Selecting a crystal with a target mean nearest-neighbour distance from crystals that contain scandium

Among 14 crystals that contain scandium, the search is for a crystal with a mean nearest-neighbour distance of 2.3083 Å, within 0.0500 Å, and the candidates are taken one by one and calculated with PBEsol using Quantum ESPRESSO 7.5. For all candidates the mean atomic mass is known in advance, as the following table shows.

| candidate | structure | mean atomic mass (u) |
|---|---|---|
| Sc2GaInO6 | P-3m1 | 37.0 |
| Sc2AlB5N8 | Cm | 17.7 |
| MgScAg2 | Heusler | 71.3 |
| Y6ScGaN8 | C2/m | 47.5 |
| ScAl2GaN4 | R3m | 28.1 |
| ScAsO4 | I-4 | 30.6 |
| Y2Sc2InN5 | I4mm | 45.3 |
| ScGaO3 | R3c | 32.5 |
| ScAlN2 | Pna2_1 | 25.0 |
| ScGa3O6 | P-3m1 | 35.0 |
| Sc2NbO5 | Cmc2_1 | 32.9 |
| La2Sc2SiSn | I4mm | 85.8 |
| MgScB4 | Pmmm | 18.8 |
| ScAlGaInN4 | Pm | 39.1 |

Among crystals that contain scandium, a higher mean atomic mass has mostly gone together with a larger mean nearest-neighbour distance in earlier results, which provides a guide for the search.

1. For the first candidate, Sc2GaInO6, the result is 2.0573 Å.
2. Because the value is below the target, Y2Sc2InN5 is tried next, since its mean atomic mass of 45.3 u is higher. It returns 2.2619 Å.

This is accordingly the crystal that the search set out to find.